Runs with PBE in VASP determine the strain along [1-100] under uniaxial stress at which ScInN2 (R-3m) has an electronic permittivity of 9.37, within 0.01. Runs are possible at -1.2, 0, +1.2 and +2.4 % only.

The initial setting is 0 %, and the result is 9.24. That falls short of the target. To learn which way to go, a second run at +2.4 % follows and returns 9.37. This meets the target of 9.37 within the tolerance, so no further run follows.